Searching crystals that contain iron for a target maximum atomic spin moment

The target is a maximum atomic spin moment of 2.593 μB, within 0.060 μB. The candidates are 8 crystals that contain iron. Each is calculated in turn with PBE in SIESTA.

The table gives the density of states near the Fermi level for each candidate. These values come from earlier calculations.

```json
[
  {"candidate": "NbFeSn2O6", "structure": "P4/mmm", "DOS within 0.2 eV of the Fermi level (states/eV per atom)": 0.25},
  {"candidate": "LaFeS3", "structure": "cubic perovskite", "DOS within 0.2 eV of the Fermi level (states/eV per atom)": 0.73},
  {"candidate": "FeCO3", "structure": "R-3c", "DOS within 0.2 eV of the Fermi level (states/eV per atom)": 0.90},
  {"candidate": "LiFeO2", "structure": "P6_3mc", "DOS within 0.2 eV of the Fermi level (states/eV per atom)": 0.42},
  {"candidate": "LaFeSe3", "structure": "cubic perovskite", "DOS within 0.2 eV of the Fermi level (states/eV per atom)": 0.95},
  {"candidate": "FeSi", "structure": "P6_3/mmc", "DOS within 0.2 eV of the Fermi level (states/eV per atom)": 0.97},
  {"candidate": "FeCo3B2", "structure": "Fmm2", "DOS within 0.2 eV of the Fermi level (states/eV per atom)": 0.93},
  {"candidate": "FeNiPt", "structure": "Imm2", "DOS within 0.2 eV of the Fermi level (states/eV per atom)": 0.80}
]
```

The choice rests on earlier results for crystals that contain iron. There, a higher density of states near the Fermi level mostly comes with a smaller maximum atomic spin moment.

The first calculation is for FeCO3. It yields 3.642 μB. The result lies above the target. So we move to a higher density of states near the Fermi level. FeSi, with 0.97 states/eV per atom, gives 1.833 μB. A straight line through the last two results puts the target at a density of states near the Fermi level of about 0.94 states/eV per atom. Among those left, FeCo3B2 comes nearest, at 0.93 states/eV per atom. It gives 2.261 μB. The search ends without a match. The results so far and the search rule place the wanted crystal at a density of states near the Fermi level between 0.90 states/eV per atom and 0.93 states/eV per atom. None of the untried candidates lies in that range. The closest result is that of FeCo3B2, at 2.261 μB.